Ba2ZnBi2 (Ibam): setting the density by varying the biaxial strain in the (010) plane

At which biaxial strain in the (010) plane does the density of Ba2ZnBi2 (Ibam) come to 6.804 g/cm³, within 0.030 g/cm³? This was determined from MACE-MPA-0 calculations in MACE. Only a fixed set of settings can be used for the runs, namely -3, -1.5, 0, +1.5 and +3 %.

The first run, at 0 %, gives 6.523 g/cm³.

The value so far is too low. Since stretching a crystal usually lowers its density, the next run uses −3 %, which gives 6.816 g/cm³.

This falls within the tolerance, so the search is complete after two runs.

Interpolating between the runs, a value of exactly 6.804 g/cm³ is estimated at about −2.88 %.